## Finding the right biaxial strain in the (001) plane for the volume per atom of Si4Sn (Cm)

We looked for the biaxial strain in the (001) plane that brings the volume per atom of Si4Sn (Cm) to 23.0 Å³, with a tolerance of 0.1 Å³, using GFN1-xTB in tblite. Our choice was restricted to the settings we could actually run, which were -2.4, -1.2, 0, +1.2 and +2.4 %.

At 0 %, the result is 23.7 Å³. So far the value is too high. We know that stretching a crystal usually gives it more volume, so the next step was -1.2 %, which gave 23.3 Å³.

A straight line through the last two runs reaches the target at about -2.1 %. The nearest setting we can use is -2.4 %, and it gives 23.0 Å³. We stopped here, since this result is within the tolerance. In total the search took three runs.